**Exercise: finding a target minimum direct gap among crystals of three elements**

We search 12 crystals of three elements for a minimum direct gap of 4.6 eV, with a tolerance of 0.2 eV, calculating one candidate at a time with r2SCAN in VASP 6.6.1. The table below lists the formation energy of every candidate, taken from earlier calculations.

```
candidate  structure  formation energy (eV/atom)
MgTi2O5         Cmcm                     −3.3239
Cd3TeSe2      Cmc2_1                     −0.6761
SiGeO4          P312                     −2.3782
Y3ScO6          P3m1                     −3.8285
Ga2GeS         I-42d                     −0.3787
CsSnBr3         Pnma                     −1.4706
Zn5SeS4        I-4m2                     −0.9499
Al4SbAs3        Pmm2                     −0.5132
Mg4As2S        P-6m2                     −0.8312
LaCN            C2/m                     −0.6992
SrCd2P2        P-3m1                     −0.7385
Si4SnC5        I-4m2                     −0.0688
```

In earlier results for crystals of three elements, crystals with a higher formation energy have usually had a smaller minimum direct gap. The search makes use of this trend.

First, LaCN is calculated, giving a minimum direct gap of 0.8 eV.

The value lies below the target, and the next choice is therefore Y3ScO6, with a lower formation energy of −3.8285 eV/atom. Its result is 4.6 eV.

That matches the target of 4.6 eV within the tolerance, and the search is complete after two runs.